Which of 11 crystals that contain silver has an effective hole mass of 1.606 mₑ, within 0.050 mₑ? The effective hole mass is calculated one candidate at a time with PBEsol in GPAW 26.7.0. Earlier calculations give the band gap for each candidate. These values are listed below.

```
candidate    structure  band gap (eV)
AlAgCl4          P-42c          3.387
KAgI2            P-3m1          2.154
CsKScAgCl6      P4/nmm          3.087
Rb2AgSbBr6       Fm-3m          0.599
NaSc2AgO4         C2/m          2.285
CsRbAgSbCl6      F-43m          1.084
MgCuAgSiS4         I-4          1.418
Cs2AgSbBr6       Fm-3m          0.625
AgCl          wurtzite          1.024
Cs2AgBiF6        Fm-3m          2.506
AgGaS2           P-4m2          0.482
```

The choice is guided by earlier results for crystals that contain silver. In these, the effective hole mass is mostly larger where the band gap is larger. We start with CsRbAgSbCl6, which gives 0.355 mₑ. Too low. Next is AlAgCl4, whose band gap is larger at 3.387 eV. The result is 1.598 mₑ. This is the crystal sought. The search ends after two runs.